For NaTiSnBiO6 (R3), the strain along [11-20] under uniaxial stress is varied until the mean nearest-neighbour distance equals 2.035 Å within 0.001 Å. Each run is a PBEsol calculation in VASP 6.6.1. Only the settings -3, -2, -1 and 0 % can be run.

The search starts at 0 %, which gives 2.055 Å.

Stretching a crystal usually moves its atoms apart. With the value too high, this points to -1 % as the next setting. Result: 2.049 Å.

A straight line through the last two runs reaches the target at about -3.3 %. The nearest available setting is -3 %, which gives 2.035 Å.

This satisfies the tolerance, so no further runs are needed. Total: three runs.